## Setting the mean nearest-neighbour distance of Si5Ge7 (P3m1) through the biaxial strain in the (10-10) plane

For Si5Ge7 (P3m1), a mean nearest-neighbour distance of 2.405 Å is wanted, within 0.003 Å. The biaxial strain in the (10-10) plane that gives it is found from PET-OMAD-S calculations in UPET. Available settings: -3, -1.5, 0, +1.5 and +3 %. No other settings can be run.

The first run is made at 0 %. It gives 2.395 Å. +3 % is chosen next. The reason is that the current value is too low and stretching a crystal usually moves its atoms apart. The run at +3 % gives 2.415 Å. From a linear estimate, the target is expected near +1.5 %. So +1.5 % is used, as the closest setting. The result is 2.406 Å. The result is close enough to 2.405 Å, and the search is complete.